At which pressure does the lattice parameter b of H2C6S2I2O (P-1) reach 7.2440 Å, within 0.0300 Å? Calculations with r2SCAN+D3(BJ) in the unnamed plane-wave code are used to find out. For this, the options are 0, 1.5, 3 and 4.5 GPa, with nothing outside that list.

We start at 0 GPa, which gives 7.5126 Å. So far the result is too high, and pressure usually shortens the lattice parameters. That points to 3 GPa, and the run there gives 7.0471 Å. Drawing a straight line through the last two results puts the target near 1.7 GPa. We run the nearest available setting, 1.5 GPa, and get 7.2256 Å. This result is within tolerance, and the search is done.